Target: a volume per atom of 21.80 Å³ for LaS (rock salt), within 0.40 Å³, reached by adjusting the share of La replaced by Sc. Each run is a PBEsol calculation in Quantum ESPRESSO. Runs are restricted to the settings 0, 33.3, 66.7 and 100 %.

The search begins at 100 %, which gives 17.01 Å³. An extreme setting was used first and produced a result below the target. Only one side of the range is left to search. 66.7 % gave 19.60 Å³. A straight line through the two latest results meets the target at about 38 %. The setting 33.3 % is taken as nearest and gives 22.03 Å³. This is close enough to the target. The search was completed in three runs.